Out of 11 crystals that contain copper, I wanted one whose band gap came to 0.58 eV within 0.06 eV. I ran mBJ calculations in VASP 6.6.1, one candidate after another. The geometries came from an earlier relaxation with r2SCAN.

For every candidate the mean atomic mass was already available, as listed below.

| candidate | structure | mean atomic mass (u) |
|---|---|---|
| In2CuAgTe2Se2 | C2 | 101.77 |
| VCu3O4 | I-42m | 38.20 |
| ScAlCu2O4 | C2/m | 32.88 |
| NaCuO | I4/mmm | 34.18 |
| Y2CuAgO4 | P-6m2 | 51.65 |
| HfZnCu2S4 | I-42m | 62.40 |
| Cu2HgSiO4 | Pmn2_1 | 52.47 |
| BaCu2S2 | I4/mmm | 65.71 |
| Al2CuAgO4 | P-6m2 | 36.17 |
| Cu3PSe4 | Pmn2_1 | 67.19 |
| RbCuO | I4/mmm | 55.00 |

I relied on a trend seen in earlier results for crystals that contain copper: a higher mean atomic mass mostly came with a smaller band gap. I started with NaCuO, which gave 1.90 eV. Too high, so I moved to a higher mean atomic mass and tried Cu3PSe4, whose mean atomic mass is 67.19 u. The result was 0.61 eV. The result was within the tolerance, so the search among the crystals ended here after two runs.